Which of 12 crystals that contain gallium has a mean nearest-neighbour distance of 2.70 Å, within 0.02 Å? We calculate the mean nearest-neighbour distance with PET-OMAD-S in UPET, one candidate at a time. The following list shows the mean atomic mass, known for all candidates.

| candidate | structure | mean atomic mass (u) |
|---|---|---|
| GaIn6As2P5 | I4mm | 76.0 |
| Al3GaIn8P12 | P1 | 60.0 |
| Ga2InP3 | P3m1 | 57.9 |
| AlGa10SbP12 | P1 | 50.7 |
| LaZnGaPt | R3m | 117.3 |
| GaIn3Te3Se | Cm | 109.5 |
| BaAl2Ga2 | I4/mmm | 66.1 |
| Al2Ga2Se5S | Cm | 62.0 |
| La3Ga2TlPb3 | P3 | 153.6 |
| GaInSb2 | I-42d | 107.0 |
| Al3Ga2AsN4 | R3m | 35.1 |
| GaAlSb2 | Pmc2_1 | 85.1 |

Among crystals that contain gallium, earlier results show that a higher mean atomic mass mostly goes with a larger mean nearest-neighbour distance. This guides the choice.

The search begins with Al3GaIn8P12, whose mean nearest-neighbour distance is 2.44 Å.

That is too low, so the next candidate has a higher mean atomic mass: GaAlSb2, at 85.1 u. It gives 2.65 Å.

Since the value is too low, we choose GaInSb2, whose mean atomic mass is higher at 107.0 u. Its result is 2.69 Å.

That is within the tolerance, so this crystal is the one sought. The search stops here.